Goal: find the strain along [001] under uniaxial stress that brings the volume per atom of ZrNbPb2O6 (P4/mmm) to 14.01 Å³, give or take 0.01 Å³. Method: PBE, code: VASP. The setup allows runs at -2.25, -1.5, -0.75 and 0 % and at nothing in between.

We start at -0.75 % and get 14.11 Å³. The current result is too high. It helps to recall that stretching a crystal usually gives it more volume. Following that, we moved to -1.5 %, with a result of 14.06 Å³. The linear estimate from the two latest results is about -2.25 %. At -2.25 %, the nearest available setting, the result is 14.02 Å³. The result lies within the tolerance, and we stop the search at this point.